We want to find, among 14 crystals that contain nickel, one whose longitudinal speed of sound is 6.6 km/s to within 0.1 km/s. Each candidate is calculated in turn with MACE-MPA-0 in MACE. Earlier calculations already give the mean nearest-neighbour distance of each candidate, as listed in the table below.

| candidate | structure | mean nearest-neighbour distance (Å) |
|---|---|---|
| NiCu2Pt | C2/m | 2.5640 |
| CoNiPdSi6 | P3m1 | 2.3341 |
| Co2NiB | Pnma | 2.0351 |
| NiPt7Si5Ge3 | Pm | 2.4281 |
| Co4Ni3Mo | P-4m2 | 2.5007 |
| CoNiRu | Pmm2 | 2.4709 |
| La2AlNiO6 | P4/mmm | 2.0703 |
| Co2Ni9Pt | P4/mmm | 2.4897 |
| NiPtRu2 | P2/m | 2.6760 |
| NiCu2Ag | P4mm | 2.5564 |
| FeCo2Ni | Cmmm | 2.4977 |
| Ni3Sn3Bi | Cm | 2.6362 |
| MnNi6Sn | P4/mmm | 2.5296 |
| CoNi3Rh | Imm2 | 2.4721 |

The choice is guided by a pattern seen in earlier results for crystals that contain nickel: a larger mean nearest-neighbour distance mostly comes with a lower longitudinal speed of sound. For Co4Ni3Mo, the first candidate, the calculation yields 6.3 km/s. Below target. The next choice is CoNiRu, with a smaller mean nearest-neighbour distance of 2.4709 Å. Its result is 6.2 km/s. Contrary to the rule of thumb, CoNiRu takes us further from the target, which shows that the mean nearest-neighbour distance alone does not decide the outcome. We carry on from here. Because the result is too low, we choose NiPt7Si5Ge3 next, whose mean nearest-neighbour distance of 2.4281 Å is smaller. Its value is 4.6 km/s. With NiPt7Si5Ge3 the value moved the wrong way, so factors other than the mean nearest-neighbour distance must play a part. The search goes on. Because the result is too low, we choose Co2NiB next, whose mean nearest-neighbour distance of 2.0351 Å is smaller. Its value is 6.6 km/s. This crystal therefore fulfils the search, which ends after four runs.